Task: find which of 14 crystals of space group P6_3/m has a density of 4.910 g/cm³, within 0.100 g/cm³. The density is calculated for one candidate at a time, with MACE-MPA-0 in MACE 0.3.16. The mean atomic mass of each candidate is already known:

<table>
<tr><th>candidate</th><th>mean atomic mass (u)</th></tr>
<tr><td>GdH3O3</td><td>29.75</td></tr>
<tr><td>Ba3FeN3</td><td>72.84</td></tr>
<tr><td>Sr3CrN3</td><td>50.98</td></tr>
<tr><td>Ta3Te4</td><td>150.46</td></tr>
<tr><td>DyH3O3</td><td>30.50</td></tr>
<tr><td>Ga2P3H3O9</td><td>22.32</td></tr>
<tr><td>LaBr3</td><td>94.66</td></tr>
<tr><td>Ge3N4</td><td>39.13</td></tr>
<tr><td>Sb3Te4</td><td>125.10</td></tr>
<tr><td>Al2P3H3O9</td><td>17.29</td></tr>
<tr><td>GdCl3</td><td>65.90</td></tr>
<tr><td>Sn3N4</td><td>58.88</td></tr>
<tr><td>LaCl3</td><td>61.31</td></tr>
<tr><td>SiSb2O7</td><td>38.36</td></tr>
</table>

Earlier results on crystals of space group P6_3/m are used here. In that group, the density is mostly higher where the mean atomic mass is higher. The first run is on Ga2P3H3O9. It gives 3.005 g/cm³. The result is below target. We move to a higher mean atomic mass and pick GdCl3 (65.90 u). Result: 4.311 g/cm³. By a straight line through the last two results, the target lies near 85.89 u in mean atomic mass. LaBr3 is closest at 94.66 u. It gives 4.854 g/cm³. This is the crystal in question, and the search is done.